On the effective electron mass of crystals that contain gallium and the choice of a crystal with a set value

To find which of 9 crystals that contain gallium reaches an effective electron mass of 0.346 mₑ to within 0.010 mₑ, candidates were calculated in turn using SG4 as implemented in VASP.

Earlier calculations give the band gap for each candidate, as shown below.

| candidate | structure | band gap (eV) |
|---|---|---|
| Ga2TeSeS | Cc | 1.703 |
| Al4GaSb2As3 | I-4m2 | 0.576 |
| Ba2GaIn3O8 | P3 | 1.645 |
| Ga3CuP2Se2 | P-4m2 | 0.504 |
| Zn2GaAgTe4 | I-42m | 0.790 |
| Ga3CuP2S2 | P-4m2 | 0.754 |
| Al4GaAs3N2 | I-4m2 | 0.972 |
| Mg2Al3GaO8 | R-3m | 4.411 |
| Mg2AlGa3O8 | R-3m | 3.485 |

Earlier results for crystals that contain gallium show that those with a larger band gap mostly have a larger effective electron mass, and this trend guided the choice.

1. A calculation for Al4GaSb2As3, the first candidate, yields 0.144 mₑ.
2. Since the value falls short of the target, the next candidate is Mg2AlGa3O8, whose band gap is larger at 3.485 eV. Its result is 0.303 mₑ.
3. From the last two results, a linear estimate points to a band gap of about 4.272 eV. Among the crystals not yet calculated, Mg2Al3GaO8 lies nearest, at 4.411 eV, and gives 0.348 mₑ.

Its result meets the target of 0.346 mₑ within the tolerance, which identifies it as the crystal sought.